Pressure required for a target minimum optical phonon frequency in NiAu3 (Cu3Au type)

Search over pressure for NiAu3 (Cu3Au type). Goal: minimum optical phonon frequency 97 cm⁻¹ ± 1 cm⁻¹. Each run uses PBE in CP2K. The available settings are limited to 0, 2, 4, 6 and 8 GPa.

Run 1 at 4 GPa yields 90 cm⁻¹.

The result falls short of the target, but one point does not fix the direction. Second run at 0 GPa: 84 cm⁻¹.

A straight line through the last two runs reaches the target at about 8.7 GPa. The nearest available setting, 8 GPa, gives 96 cm⁻¹.

The target was 97 cm⁻¹. This result is within tolerance, and the search stops here.